Here the target is a volume per atom of 24.780 Å³ for Si5Ge3Sn2 (R3m), within 0.040 Å³, and the quantity we vary is the biaxial strain in the (0001) plane. Calculations are done with GFN1-xTB in tblite. Keep in mind that calculations are available only at -0.75, 0, +0.75 and +1.5 %, so the answer has to be one of these settings.

We start at 0 % and obtain 24.295 Å³.

So far the result is too low. Recall that stretching a crystal usually gives it more volume. Following that, we try +0.75 % next and obtain 24.546 Å³.

The linear estimate through the last two runs is about +1.45 %. At +1.5 %, the nearest setting available, the result is 24.806 Å³.

The target is met within the tolerance, and the search is complete.